## Finding the pressure at which Zr2HfO6 (I4/mmm) reaches a given density

The problem is to find the pressure at which the density of Zr2HfO6 (I4/mmm) reaches 7.96 g/cm³, within 0.02 g/cm³. Calculations with MACE-MPA-0+D3(BJ) in MACE are used to answer it. Calculations are available only at the following settings: 0, 3, 6 and 12 GPa.

Starting at 3 GPa, we obtain 7.70 g/cm³.
As the value found so far is too low and pressure raises the density, the search continues with 12 GPa. The result at this setting is 7.95 g/cm³.
The result therefore meets the target within the tolerance. In total, two runs were needed.